### Selection of a crystal with a given ionisation energy from films that contain bromine

Which of 9 films that contain bromine has an ionisation energy of 6.216 eV, within 0.070 eV? The ionisation energy is calculated with HSE06 in Quantum ESPRESSO, one candidate at a time. The crystal structures were relaxed beforehand with PBEsol. Values of the band gap are available for all candidates from earlier calculations. They are set out in the following table.

| candidate | crystal structure | film | band gap (eV) |
|---|---|---|---|
| Li2IBr(11-20) | – | 8 Å, I at the surface | 5.679 |
| Sr4H7Br(001) | – | 14 Å, Br at the surface | 4.320 |
| CsBr(001) | rock salt | 7.2 Å | 5.311 |
| Li2BrCl(11-20) | – | 8 Å, Cl at the surface | 6.435 |
| LiBr(11-20) | – | 8 Å, Br at the surface | 6.156 |
| LiAg2BrCl2(11-20) | P3m1 | 3.8 Å | 3.931 |
| Ba2BrCl3(001) | – | 9 Å, Br at the surface | 6.196 |
| Si4Br(0001) | – | 13 Å, H-capped, Br at the surface | 1.235 |
| Li2BrF(11-20) | – | 8 Å, F at the surface | 5.929 |

Earlier results for films that contain bromine show that a larger band gap mostly goes with a higher ionisation energy. This is used to guide the choice of candidates. The first crystal calculated is Li2IBr(11-20), with an ionisation energy of 7.635 eV. As the value lies above the target, LiAg2BrCl2(11-20) is selected, having a smaller band gap of 3.931 eV. It gives 7.199 eV. Too high a value calls for a smaller band gap, and Si4Br(0001), with 1.235 eV, is calculated next, yielding 5.614 eV. On the basis of the results obtained and the rule by which the search was guided, the wanted crystal is expected to have a band gap between 1.235 eV and 3.931 eV. No untried candidate falls within this range, and the search is therefore closed without a match. The closest result, 5.614 eV, was obtained for Si4Br(0001).